Search among crystals that contain indium for a target mean nearest-neighbour distance

This search looked for a mean nearest-neighbour distance of 1.969 Å, within 0.030 Å, among 13 crystals that contain indium. The mean nearest-neighbour distance was computed candidate by candidate with SevenNet-l3i5 in SevenNet. Known values of the mean atomic mass for the candidates were as follows.

| candidate | mean atomic mass (u) |
|---|---|
| KInBP2HO9 (P-1) | 24.78 |
| Zr2In3Au3 (Amm2) | 139.73 |
| InNi4Si (P-6m2) | 62.95 |
| Al3InAs3P (Amm2) | 56.44 |
| ScAl2InN4 (P3m1) | 33.72 |
| In2Pb2O5 (Ima2) | 80.45 |
| InAsF6 (R-3) | 37.97 |
| Al4InSb5 (Cm) | 83.15 |
| Ga4InSb5 (Imm2) | 100.25 |
| LiInS2 (I4_1/amd) | 46.47 |
| TaInO4 (P2/c) | 59.96 |
| AlGaInAs3 (P3m1) | 72.72 |
| AlIn2Bi2P (I-4m2) | 117.59 |

The search drew on earlier results for crystals that contain indium, in which a higher mean atomic mass mostly coincided with a larger mean nearest-neighbour distance.

The first candidate was In2Pb2O5, with a calculated mean nearest-neighbour distance of 2.190 Å.

Above target, so the search moved to a lower mean atomic mass: InNi4Si (62.95 u) gave 2.377 Å.

For InNi4Si, the value went the wrong way despite the rule of thumb. The mean atomic mass alone did not decide the outcome, and the search went on. Since the value exceeded the target, KInBP2HO9 was chosen for its lower mean atomic mass of 24.78 u. Its result was 1.574 Å.

A linear estimate from the last two results placed the target near a mean atomic mass of 43.56 u. The closest candidate left was LiInS2, at 46.47 u, which gave 2.596 Å.

Linear estimate of the mean atomic mass at the target: about 33.16 u. Nearest remaining candidate: ScAl2InN4 (33.72 u). Result: 1.970 Å.

It matched 1.969 Å within the tolerance, which identified it as the crystal looked for. The search took five runs.